For PtMoS4 (P2/m), we are looking for the pressure that gives a lattice parameter a of 5.218 Å within 0.008 Å. Each run is a rev-vdW-DF2 calculation in CP2K 2026.2. Runs are only possible at 0, 0.5, 1 and 2 GPa.

The first run, at 1 GPa, gives 5.178 Å. So far the result is too low. Since pressure usually shortens the lattice parameters, we moved to 0 GPa next, and that gave 5.267 Å. From the last two points, a straight line hits the target at roughly 0.55 GPa. The closest setting on offer is 0.5 GPa, with a result of 5.220 Å. This is close enough to the target of 5.218 Å, and we stop after three runs.